Here we look for a share of S replaced by Se that brings the formation energy of BiSCl (Pnma) to -0.8162 eV/atom. The tolerance is 0.0020 eV/atom. The runs use r2SCAN+D4 in VASP. Keep the available settings in mind. They are 0, 25, 50, 75 and 100 %, and nothing in between.

At 75 %, the first run gives -0.8076 eV/atom.
We are above the target, but one run gives no direction. The second run, at 100 %, gives -0.7997 eV/atom.
From the last two runs, a linear estimate puts the target at about 48 %. We take 50 %, the closest available. It gives -0.8158 eV/atom.
This is close enough to the target of -0.8162 eV/atom, and we stop after three runs.